# Finding the shear strain between [010] and [001] that gives ZrHf4S10 (C2/m) a chosen band gap

This search uses G0W0@PBEsol in VASP 6.6.1 to find the shear strain between [010] and [001] at which ZrHf4S10 (C2/m) reaches a band gap of 1.745 eV within 0.004 eV. Keep in mind that a different method, r2SCAN+D3(BJ), was used to relax the crystal structures before these calculations were done. Keep in mind that the search is limited to the settings 0, +1.5, +3 and +4.5 %, because runs can only be carried out at these.

A first run at 0 % returns 1.787 eV. With the starting setting at one extreme and its result too high, the remaining options all lay in one direction. Following that direction, +1.5 % was run next and gave 1.770 eV. Since the last step helped but did not reach the target, we take +4.5 %, further along, and get 1.702 eV. From a linear estimate based on the last two runs, about +2.6 % should reach the target. The closest setting available is +3 %, giving 1.747 eV. That is close enough to the target of 1.745 eV, and no further runs were needed. In total the search took four runs.